For NbFeS4 (P-6m2), the task is to find the biaxial strain in the (0001) plane at which the mean nearest-neighbour distance equals 2.3616 Å to within 0.0010 Å. The runs below are PBE+D3(BJ) calculations done in VASP 6.6.1. Calculations are available at -1.5, -0.75, 0, +0.75 and +1.5 % and at no other settings.

At 0 %, the first run gives a value of 2.3647 Å.

To correct a value that is too high, we use the fact that stretching a crystal usually moves its atoms apart. This leads to −0.75 %, and the run gives 2.3594 Å. Since −0.75 % and 0 % are neighbours and their results bracket 2.3616 Å without either being close enough, no setting satisfies the tolerance. We report −0.75 % as the closest, with 2.3594 Å, and note that linear interpolation gives about −0.44 % for the target.